Calculations with HSE06@PBE in GPAW are used to find out at which thickness of a film with (111) faces the band gap of SrH2 (fluorite) equals 2.33 eV, within 0.05 eV. These calculations start from structures that had already been relaxed with PBE. Only the following settings are available for runs: 6.8, 10.2, 13.5 and 16.9 Å.

At 16.9 Å, the starting point, the result is 2.19 eV.

An initial calculation at the limit of the range gave a value below the target. Only settings in one direction are therefore left, and 13.5 Å follows with 2.34 eV. That is within the tolerance, and the search is complete.